Finding the pressure at which AlGaAu6F12 (R-3m) has the desired lattice parameter a

The aim is to find the pressure at which the lattice parameter a of AlGaAu6F12 (R-3m) comes to 6.217 Å, within 0.020 Å. Calculations with PBEsol in Quantum ESPRESSO 7.5 are used for this. The available settings are limited to 0, 5, 10 and 20 GPa, and no runs can be made at other values.

The first run, at 0 GPa, gives 6.455 Å. It is known that pressure usually shortens the lattice parameters. With the current value too high, this points to 5 GPa as the next setting, which gives 6.316 Å. The last two runs, joined by a straight line, point to about 8.6 GPa. At 10 GPa, the nearest setting available, the result is 6.204 Å. This meets the target: at 10 GPa, the value is 6.204 Å. In all, three runs were made.